Finding a target effective hole mass among crystals of three elements

Goal: pick, from 11 crystals of three elements, a crystal with an effective hole mass of 1.681 mₑ within 0.070 mₑ. The effective hole mass comes from PBE runs in VASP 6.6.1, one candidate at a time. The table below lists the band gap of each candidate from earlier calculations.

| candidate | structure | band gap (eV) |
|---|---|---|
| HfSi3O8 | C2/m | 3.418 |
| ZrHfS4 | Pmmn | 0.825 |
| MgCd3S4 | Amm2 | 1.456 |
| MgZn4Se5 | R3m | 1.284 |
| TiSiO4 | I-4 | 3.999 |
| Sc3AlN4 | P-43m | 2.428 |
| Al5AsP4 | I-4m2 | 1.525 |
| CdPb3S4 | R-3m | 0.719 |
| ZnBi2S4 | I-42d | 1.312 |
| RbAgBr2 | P-3m1 | 2.176 |
| GaSbSe3 | Cc | 1.112 |

Among crystals of three elements, those with a larger band gap mostly have a larger effective hole mass, according to earlier results. We use this to choose the next candidate.

1. First, MgCd3S4 yields 0.420 mₑ.
2. The result falls short of the target. We move to a larger band gap and take HfSi3O8 (3.418 eV), which yields 1.579 mₑ.
3. Below target. Next comes TiSiO4, with a larger band gap (3.999 eV), and the result is 1.661 mₑ.

The result lies within the tolerance, so this is the crystal we look for, found after three runs.